A search of zirconium-doped crystals by change in volume per atom

The goal is to find which of 8 zirconium-doped crystals has a change in volume per atom of 0.64 %, within 0.10 %. The change in volume per atom is calculated with PBE in Quantum ESPRESSO 7.5, one candidate at a time. For each candidate, the distance to the site's neighbours is already known from earlier work. The table shows these values.

| candidate | crystal structure | defect | mean distance to neighbours (Å) |
|---|---|---|---|
| Al2O3 | C2/m | Zr-doped, cell of 30 atoms | 2.0521 |
| TiSiO4 | Pnc2 | Zr-doped, cell of 24 atoms | 2.0907 |
| La5YO9 | P3m1 | Zr-doped, cell of 45 atoms | 2.0924 |
| Ta | bcc | Zr-doped, cell of 32 atoms | 2.9224 |
| Al3InO6 | R3 | Zr-doped, cell of 40 atoms | 2.1123 |
| HfNi2Si2 | I4/mmm | Zr-doped, cell of 25 atoms | 2.9860 |
| Hf3TiN4 | Pm-3m | Zr-doped, cell of 32 atoms | 2.3058 |
| NaScAg2As2 | P-62m | Zr-doped, cell of 36 atoms | 3.2229 |

We use a trend to guide the search. For zirconium-doped crystals, earlier results link a larger distance to the site's neighbours to a smaller change in volume per atom in most cases.

The first candidate is Zr-doped Hf3TiN4. Its change in volume per atom comes out as 1.14 %. The value lies above the target. A crystal with a larger distance to the site's neighbours is therefore next. This is Zr-doped Ta, at 2.9224 Å. The result is 0.61 %. The result lies within the tolerance. This crystal is the answer, found after two runs.